### A search of crystals that contain arsenic by longitudinal speed of sound

The question is which of 12 crystals that contain arsenic has a longitudinal speed of sound of 6.6 km/s, within 0.1 km/s. I calculated the longitudinal speed of sound for one candidate at a time, with WC in SIESTA.

From earlier calculations we have the mean nearest-neighbour distance for each candidate:

| candidate | mean nearest-neighbour distance (Å) |
|---|---|
| AlInAs2 (I-42d) | 2.513 |
| Na4HgAs2 (R-3m) | 2.778 |
| AlIn2SbAs2 (Imm2) | 2.568 |
| Sr2AsBr (R-3m) | 3.112 |
| Si3As4 (P-43m) | 2.421 |
| BAs (zinc blende) | 2.083 |
| InAs (zinc blende) | 2.652 |
| Ga2SbAs (P3m1) | 2.526 |
| ZrAs (P6_3/mmc) | 2.688 |
| Ca6Sb2AsN (Fm-3m) | 2.661 |
| Al2AsP (R3m) | 2.405 |
| Li4AsH (I4_1/a) | 1.969 |

I went by a trend seen in earlier results for crystals that contain arsenic. Those with a larger mean nearest-neighbour distance mostly have a lower longitudinal speed of sound.

The search began with Sr2AsBr. That gives 3.7 km/s. The value is too low. Next came Al2AsP, with a smaller mean nearest-neighbour distance of 2.405 Å. That gives 6.6 km/s. So this is the crystal that meets 6.6 km/s.